**Band gap among films that contain tellurium**

The task is to find, among 12 films that contain tellurium, one with a band gap of 0.714 eV, within 0.100 eV. Candidates are calculated one by one with PBEsol in the unnamed code.

The mean nearest-neighbour distance of every candidate has been calculated before. These values appear in the table.

| candidate | crystal structure | film | mean nearest-neighbour distance (Å) |
|---|---|---|---|
| AlAuTe2(11-20) | P3m1 | 4.4 Å | 2.591 |
| Mg2Zn4Te3S3(010) | Cm | 6.2 Å | 2.365 |
| HgTe(110) | zinc blende | 7.0 Å | 2.772 |
| La4InTe3(100) | I4/mmm | 16.0 Å | 3.155 |
| Zn2BeTeSe2(11-20) | P3m1 | 8.0 Å | 2.319 |
| Cd2TeSe(11-20) | P3m1 | 8.9 Å | 2.636 |
| TeO2(100) | P4_12_12 | 12.1 Å | 1.893 |
| TiZnTe4(100) | P2/m | 17.7 Å | 2.713 |
| HgZnTe2(11-20) | R3m | 8.9 Å | 2.641 |
| GeSnTeSe(11-20) | R3m | 8.4 Å | 2.679 |
| ScInTe2(10-10) | R-3m | 10.8 Å | 2.871 |
| CdPbTe2(11-20) | R-3m | 11.2 Å | 2.936 |

Among films that contain tellurium, those with a larger mean nearest-neighbour distance mostly have a smaller band gap. We use this trend to choose the next candidate.

First comes AlAuTe2(11-20). The calculated band gap is 1.837 eV.

Since the result is too high, the next choice is CdPbTe2(11-20), with a larger mean nearest-neighbour distance of 2.936 Å. The calculation gives 0.000 eV.

A straight line through the two latest results hits the target at a mean nearest-neighbour distance of roughly 2.802 Å. The best match left is HgTe(110) with 2.772 Å. Its value is 0.748 eV.

This is within the tolerance. The search is complete.